I looked for the strain along [001] under uniaxial stress at which BiO2 (C2/c) has an electronic permittivity of 7.27, allowing 0.01 either way, and used PBEsol in the unnamed code for every run. Runs can be done at 0, +1, +2 and +3 % and at no other setting.

My first run was at 0 %. It gave 7.43. My first run used a setting at one end of the available range, and its value was already too high. That left only the settings on one side, so I ran +1 % next, which gave 7.38. Drawing a straight line through the last two results, I expected the target near +3.2 %. The closest setting I could use was +3 %, which gave 7.27. Since this lies within the tolerance, no further runs were needed. The search took three runs in total.